For AlCuAg (P3m1), which strain along [0001] under uniaxial stress brings the transverse strain to 0.3 %? We accept a result within 0.1 %. Calculations are done with PET-OMAD-S, using UPET. The available settings are -2.4, -1.2, +1.2 and +2.4 %. No other values can be run.

Starting at +1.2 % gives -0.2 %. The value so far is too low. Since a crystal that is stretched in one direction usually shrinks across it, the next setting is -1.2 %. It gives 0.3 %. This meets the target of 0.3 %. The search took two runs.